**Matching a wanted elastic constant C13 within crystals of space group I4mm that contain phosphorus**

We search 9 crystals of space group I4mm that contain phosphorus for an elastic constant C13 of 53.77 GPa, within 3.00 GPa. Each candidate is calculated in turn with MACE-MPA-0 in MACE.

The formation energy of each candidate is known from earlier calculations. The values are listed below.

| candidate | formation energy (eV/atom) |
|---|---|
| CaRu2AsP | −0.799 |
| BaFe2BiP | −0.363 |
| BaFe2SbP | −0.496 |
| BaNi2AsP | −0.726 |
| SrPI | −0.793 |
| Ca4BiPO | −1.627 |
| Ba4BiPO | −1.459 |
| SrPd2AsP | −0.795 |
| SrPBr | −0.882 |

Among crystals of space group I4mm that contain phosphorus, earlier results link a higher formation energy to a higher elastic constant C13 in most cases. This guides the search.

1. We start with SrPI. The calculated elastic constant C13 is −0.21 GPa.
2. Since the result is too low, BaFe2BiP comes next. Its formation energy of −0.363 eV/atom is higher. The calculation gives 53.61 GPa.

This meets the target of 53.77 GPa, so the search ends here.